Our question concerns Y2GaInO6 (P-6m2): for which pressure is its minimum direct gap equal to 3.007 eV, within a tolerance of 0.030 eV? We answer it by calculation, using VASP with MS2. The crystal structures used here had previously been relaxed with PBEsol. The available settings are limited to 0, 4, 8, 12 and 16 GPa, and the answer must be sought among these.

We begin at 0 GPa and obtain 2.919 eV. With the first run at an end of the range and its result too low, the remaining candidates lie on one side. 4 GPa is run next and gives 3.063 eV. The search ends without a setting that meets the tolerance. The target of 3.007 eV lies between the results for 0 GPa and 4 GPa, which are neighbouring settings, but neither result is close enough. The closer of the two is 4 GPa, with 3.063 eV. A straight line between the two results reaches the target at about 2.4 GPa.